For Y2O3 (P-3m1), which biaxial strain in the (11-20) plane brings the density to 5.66 g/cm³, within 0.01 g/cm³? We calculate it with PBEsol, using VASP. The settings we can actually compute are 0, +1, +2 and +3 %, and no others.

The first calculation is at +1 %, and it gives 5.60 g/cm³.

The value so far is too low. Since stretching a crystal usually lowers its density, the next setting to try is 0 %, and it gives 5.66 g/cm³. 5.66 g/cm³ at 0 % is close enough to 5.66 g/cm³, reached after two runs.